Adjusting pressure to reach a target lattice parameter c in SiPbP2 (P3m1)

The question is at which pressure the lattice parameter c of SiPbP2 (P3m1) reaches 8.19 Å, within 0.03 Å. We answer it with optB88-vdW calculations in SIESTA. For this question, the choice is limited to 0, 2, 4 and 8 GPa, since those are the only settings at which runs are possible.

The first run, at 2 GPa, gives 8.33 Å. The current value is too high, and pressure usually shortens the lattice parameters. This points to 4 GPa as the next setting. The run gives 8.19 Å. That result is close enough to the target, and the search ends.